The search covers 15 crystals that contain indium and stops at one whose elastic constant C33 is 137 GPa, within 10 GPa. Calculations use PBEsol in VASP 6.6.1, one candidate per run.

Values of the formation energy, known from earlier calculations, are available for every candidate:

```
candidate,formation energy (eV/atom)
Al2GaInO6 (P-3m1),-2.42
GaIn2As2P (I-4m2),-0.22
Ga2In3As2P3 (R3m),-0.23
AlInB2N4 (P-4m2),-0.60
InNiAg (P3m1),-0.01
Lu2InN3 (I4/mmm),-1.33
AlIn2N3 (I-4m2),-0.46
GaInP2 (P3m1),-0.26
Ga2InN3 (I-4m2),-0.38
In3AsP2 (P-4m2),-0.19
LuIn2Ge (P4/mmm),-0.40
Sc5InN6 (P-3m1),-1.70
Al3Ga2InSb6 (P3m1),-0.09
Rb2ScInSe4 (I-42m),-1.17
Sc2AlInN4 (P-4m2),-1.17
```

In crystals that contain indium, the elastic constant C33 is mostly lower when the formation energy is higher, as earlier results show. The search uses this trend to pick candidates. The first candidate is GaIn2As2P, with an elastic constant C33 of 93 GPa. With the value too low, AlIn2N3 follows, with a lower formation energy of -0.46 eV/atom. It yields 203 GPa. The result is too high, so the next candidate has a higher formation energy: Ga2In3As2P3, with -0.23 eV/atom. It gives 132 GPa. This crystal meets the target of 137 GPa, found after three runs.